Share of Te replaced by S required for a target volume per atom in Ga2TeSe (P-6m2)

The aim is the share of Te replaced by S at which Ga2TeSe (P-6m2) has a volume per atom of 23.73 Å³, within 0.20 Å³. Runs with PBE+D3(BJ) in GPAW 26.7.0 are used to find it. Runs are available only at 0, 33.3, 66.7, 83.3 and 100 %.

The first run, at 0 %, gives 27.17 Å³.

The starting setting lay at the limit of the range, and its value exceeded the target. All remaining candidates lay on one side of it. 33.3 % was tried next and gave 25.93 Å³.

A straight line through the last two runs reaches the target at about 92 %. The nearest available setting, 100 %, gives 23.07 Å³.

A linear estimate from the last two results puts the target near 85 %. The closest setting is 83.3 %, which gives 23.82 Å³.

This meets the target of 23.73 Å³ within the tolerance, and the search stops after four runs.